Goal: find which of 8 crystals of space group Fmm2 that contain boron has a net spin moment per atom of 0.32 μB, within 0.01 μB. The net spin moment per atom is calculated for one candidate at a time with LDA in SIESTA. Geometries come from an earlier relaxation with PBE.

Each candidate and its density of states near the Fermi level, computed earlier:

```
candidate  DOS within 0.2 eV of the Fermi level (states/eV per atom)
FeCo3B2                                                        1.116
FePd3B2                                                        0.704
CoNi2PtB2                                                      0.678
FeCoNi2B2                                                      0.979
FePt3B2                                                        0.750
CoNi3B2                                                        0.776
FeNi3B2                                                        0.819
MnCoNi2B2                                                      0.892
```

In crystals of space group Fmm2 that contain boron, density of states near the Fermi level is a useful guide, since earlier results mostly pair a higher density of states near the Fermi level with a larger net spin moment per atom. First candidate: CoNi2PtB2, with a net spin moment per atom of 0.13 μB. Since the value is too low, FeNi3B2 is tried next for its higher density of states near the Fermi level of 0.819 states/eV per atom. It gives 0.32 μB. The calculation for FeNi3B2 gives 0.32 μB, which meets the target. Total: two runs.